Among 10 crystals of space group P-3m1 that contain oxygen, we look for a formation energy of -3.0477 eV/atom within 0.0500 eV/atom. Candidates are run one after another with SevenNet-l3i5+D3(BJ) in SevenNet.

From earlier calculations, the mean nearest-neighbour distance of every candidate is already known:

| candidate | mean nearest-neighbour distance (Å) |
|---|---|
| Mg2SnO4 | 1.99 |
| AlGaIn2O6 | 1.97 |
| AlGaCu2O4 | 1.89 |
| Mg2SiO4 | 1.78 |
| Sr5Ta2Nb2O15 | 2.07 |
| ScAl2GaO6 | 1.91 |
| Lu2O3 | 2.21 |
| Ba5Ta2Nb2O15 | 2.11 |
| La2SO2 | 2.53 |
| Mg2GeO4 | 1.86 |

For crystals of space group P-3m1 that contain oxygen, earlier results mostly pair a larger mean nearest-neighbour distance with a lower formation energy. Candidates are picked with this in mind.

For Mg2GeO4, the first candidate, the result is -2.3683 eV/atom. Above target, so we choose a larger mean nearest-neighbour distance. Ba5Ta2Nb2O15 (2.11 Å) gives -3.0097 eV/atom. That matches the target of -3.0477 eV/atom, and the search among crystals stops here.